Here is a search problem. Which of these 12 films that contain nitrogen has a minimum direct gap of 0.64 eV to within 0.05 eV? We answer it with Quantum ESPRESSO 7.5 at the PBE level, one candidate after another.

For each candidate, the mean nearest-neighbour distance is known from earlier calculations and is shown in the table.

\begin{tabular}{lrrr}
\hline
candidate & crystal structure & film & mean nearest-neighbour distance (Å) \\
\hline
LuN(001) & rock salt & 4.7 Å & 2.208 \\
In2B2P3N(11-20) & – & 7 Å, N at the surface & 1.912 \\
Sc2GaN3(10-10) & P-3m1 & 8.2 Å & 2.033 \\
Sc2AlN3(001) & I4/mmm & 19.6 Å & 2.084 \\
B2PN(11-20) & R3m & 5.8 Å & 1.577 \\
ZnSnN2(11-20) & R3m & 6.8 Å & 1.996 \\
InN(11-20) & wurtzite & 7.2 Å & 2.117 \\
YSc2In2N5(110) & C2/m & 9.4 Å & 2.151 \\
AlBN2(11-20) & P3m1 & 4.3 Å & 1.578 \\
MgGeN2(100) & Pna2\_1 & 5.6 Å & 1.838 \\
HfAlN2F(11-20) & P-6m2 & 10.0 Å & 1.868 \\
GaN(110) & zinc blende & 8.0 Å & 1.922 \\
\hline
\end{tabular}

To choose the next candidate, we use a trend from earlier results for films that contain nitrogen: where the mean nearest-neighbour distance is larger, the minimum direct gap is mostly smaller.

As a first try we take B2PN(11-20). The calculated minimum direct gap is 1.19 eV. That's above the target. Next is MgGeN2(100), whose mean nearest-neighbour distance is larger at 1.838 Å, and it gives 1.54 eV. So MgGeN2(100) did not behave as the rule of thumb predicts. The mean nearest-neighbour distance does not tell the whole story, but we continue the search. Since the result exceeds the target, the next candidate has a larger mean nearest-neighbour distance. This is YSc2In2N5(110) (2.151 Å), which gives 0.67 eV. This crystal meets the target, and we have found it after three runs.